We want the biaxial strain in the (001) plane at which Sb2Te2Se (C2/m) has a density of 6.438 g/cm³. A deviation of up to 0.006 g/cm³ is acceptable. The calculations use PBEsol in VASP. Runs are possible only at the settings 0, +0.5, +1 and +1.5 %.

The first run is at +1.5 %. It gives 6.330 g/cm³. The value so far is too low. We know that stretching a crystal usually lowers its density. This tells us which side to search. The next setting is +1 %, and it gives 6.370 g/cm³.

A linear estimate from the last two runs gives about +0.15 %. The nearest setting we can use is 0 %. There the value is 6.442 g/cm³. The result agrees with the target 6.438 g/cm³ within the tolerance. We stop after three runs.